This search goes through 14 crystals of space group Pm looking for a mean nearest-neighbour distance of 2.313 Å within 0.030 Å. The mean nearest-neighbour distance of each candidate comes from a separate SevenNet-0 calculation in SevenNet. We already have the mean atomic mass of all candidates. Here it is:

| candidate | mean atomic mass (u) |
|---|---|
| AlInSbAs | 84.62 |
| Si3Ge2SnN8 | 32.88 |
| Al5Ga3N8 | 28.51 |
| Al5In3N8 | 36.96 |
| Ni6Pt2Si7Ge | 63.22 |
| Na2PNO6 | 18.70 |
| YInO3 | 50.34 |
| Ni3Pd2Pt2IrSi4 | 90.30 |
| Co2Pt2Si3Ge | 83.11 |
| GdY3Al4O12 | 36.19 |
| ScAl2BN4 | 20.72 |
| La2LuAlO6 | 57.58 |
| Co3Ni3Pt2 | 92.88 |
| Ga8Sb3As2P3 | 72.86 |

Among crystals of space group Pm, a higher mean atomic mass has mostly gone with a larger mean nearest-neighbour distance in earlier results, and the search uses this to choose candidates.

First up is Co2Pt2Si3Ge. The calculation gives a mean nearest-neighbour distance of 2.374 Å.

Too high, so we pick a candidate with a lower mean atomic mass. Ni6Pt2Si7Ge has 63.22 u and gives 2.332 Å.

That matches 2.313 Å within the tolerance, so this crystal is the one, found after two runs.